This search looks for a crystal with an effective hole mass of 1.58 mₑ, within 0.05 mₑ, among 11 crystals of space group Cmcm. Each candidate is calculated separately with PBE as implemented in VASP 6.6.1.

The candidates and their band gap, known from earlier calculations, are as follows.

```
candidate    band gap (eV)
La3NbO7               2.92
MgHfO3                3.04
SrLuCuS3              1.32
AsPO4                 1.42
CsNaCl2               4.67
YIn2N3                0.52
BaZr2SnO6             2.55
NbAsO4                1.42
SrZnTeO               1.35
CsInCl2               1.97
Ga2Tl2Te3Se           0.58
```

Earlier results show that for crystals of space group Cmcm the effective hole mass is mostly larger when the band gap is larger. The choice of candidates follows this trend. AsPO4 is calculated first. Its effective hole mass is 0.57 mₑ. Since the value falls short of the target, the search moves to a larger band gap and takes MgHfO3 (3.04 eV). Its result is 1.02 mₑ. With the value too low, the next choice is CsNaCl2, whose band gap of 4.67 eV is larger. The calculation gives 1.61 mₑ. This lies within the tolerance, which identifies this crystal as the one sought.